The problem is to find the biaxial strain in the (001) plane at which the density of Hf2Sn2SeS7 (Cm) reaches 5.14 g/cm³, within 0.01 g/cm³. Calculations with SevenNet-0 in SevenNet 0.13.0 are used to answer it. The admissible settings for a run are -2, -1, 0, +1 and +2 %. No other values can be treated.

The first run, at -1 %, gives 5.22 g/cm³. Because stretching a crystal usually lowers its density, a result that is too high tells us on which side of the current setting to look. The next run uses +1 % and yields 5.07 g/cm³. A linear estimate from the last two results places the target near +0.1 %. We therefore run at 0 %, the nearest setting available, and obtain 5.14 g/cm³. The result therefore meets the target within the tolerance. In total, three runs were needed.